Finding the strain along [0001] under uniaxial stress at which Si4Ge (R3m) reaches the wanted volume per atom

Goal: the strain along [0001] under uniaxial stress at which the volume per atom of Si4Ge (R3m) reaches 20.62 Å³, within 0.02 Å³. Calculations with PET-OMAD-S in UPET answer this. At present, runs can be done only at -2, -1, 0, +1 and +2 %.

We start at 0 % and obtain 20.49 Å³.

So far the result is too low, and stretching a crystal usually gives it more volume. The search therefore moves to +2 %, giving 20.74 Å³.

A straight line through the last two runs reaches the target at about +1.0 %. The nearest available setting, +1 %, gives 20.62 Å³.

The target, 20.62 Å³, is met within tolerance. Search complete.

The table lists every run above in the order it was made.

| strain (%) | volume per atom (Å³) |
|---|---|
| 0 | 20.49 |
| 2 | 20.74 |
| 1 | 20.62 |